# Band gap among crystals of space group R3m

Which of 9 crystals of space group R3m has a band gap of 2.8 eV, within 0.1 eV? Candidates are calculated one after another with rSCAN in GPAW. The table lists the formation energy for each candidate, known from earlier calculations.

| candidate | formation energy (eV/atom) |
|---|---|
| NaAgIBr | -1.079 |
| In2AsP | -0.381 |
| NaAgBrCl | -1.270 |
| Ga2AsP | -0.481 |
| GaSbAs2 | -0.045 |
| GaBP2 | -0.208 |
| Al2AsP | -0.703 |
| V2GeC | -0.531 |
| AgNO3 | -0.279 |

Earlier results for crystals of space group R3m show that those with a higher formation energy mostly have a smaller band gap. This guides the choice among the candidates.

A first calculation, for NaAgIBr, yields 2.5 eV.

Since the result falls short of the target, NaAgBrCl follows, its formation energy being lower at -1.270 eV/atom. The result is 2.8 eV.

This is the crystal the search was looking for, found after two runs.